Which of 16 crystals that contain germanium has a bulk modulus of 187 GPa, within 6 GPa? The bulk modulus is calculated for one candidate at a time with MACE-MPA-0 in MACE.

Earlier calculations give the volume per atom for every candidate, as the following table shows.

```
candidate	volume per atom (Å³)
Si11Ge (Pmm2)	20.65
VSiGe (P4mm)	13.67
NiRuGe4 (R-3m)	16.57
Ru8Si7Ge (Cm)	13.98
Cu4SiGeO8 (I-4)	11.97
GeS (rock salt)	20.31
Si6GeSn2C3 (Cm)	17.31
YMn6SiGe2Sn3 (P-6m2)	16.19
MoSiGe (I4mm)	14.48
GeSnPb3 (Cm)	37.02
Co4PtGe (P-6m2)	12.45
Hf3Ge3N8 (R-3m)	11.87
SiGePbC (I2_12_12_1)	19.25
Ni2Pt2Si3Ge (Pm)	14.17
BeCoNiGe (F-43m)	10.46
NbNi2Ge (Pmmn)	13.57
```

Among crystals that contain germanium, a larger volume per atom has mostly gone together with a lower bulk modulus in earlier results. The search uses this as a guide.

Candidate 1 is BeCoNiGe, giving 199 GPa.

Since the value is too high, the next crystal should have a larger volume per atom. The choice is Hf3Ge3N8, at 11.87 Å³, and it yields 211 GPa.

With Hf3Ge3N8 the value moved away from the target, contrary to the rule of thumb. The volume per atom evidently does not decide everything, and the search goes on. Since the value is too high, the next crystal should have a larger volume per atom. The choice is MoSiGe, at 14.48 Å³, and it yields 189 GPa.

That is within the tolerance, so this is the crystal the search was meant to find.